The search ran over 11 crystals of four elements, looking for a minimum direct gap of 3.9 eV within 0.1 eV. Candidates were calculated one after another with LDA in GPAW 26.7.0 with local orbitals. The geometries came from an earlier relaxation with PBEsol. We already had the mean atomic mass for each candidate, as the table below shows.

| candidate | structure | mean atomic mass (u) |
|---|---|---|
| Li2TaSbO6 | R3 | 41 |
| ZnCd2SeS2 | I-4m2 | 72 |
| BaSrPI | R3m | 96 |
| SrPb2P2O8 | R-3m | 53 |
| SiGeN2O | Cm | 29 |
| BeCdSeS | R3m | 58 |
| MgGaInTe4 | I-4 | 103 |
| CsRbPb2I6 | P4/mmm | 139 |
| Ba2SrP2O8 | R-3m | 42 |
| CsAgPb2I6 | P4/mmm | 142 |
| Ge2PbTe2Se | P3m1 | 114 |

We relied on a trend from earlier results for crystals of four elements: a higher mean atomic mass mostly came with a smaller minimum direct gap.

Our first calculation was for BeCdSeS and gave a minimum direct gap of 1.7 eV. Since the result was below the target, we moved to a lower mean atomic mass and took SiGeN2O (29 u), which gave 3.9 eV. That matched 3.9 eV, which made this the crystal we had been after.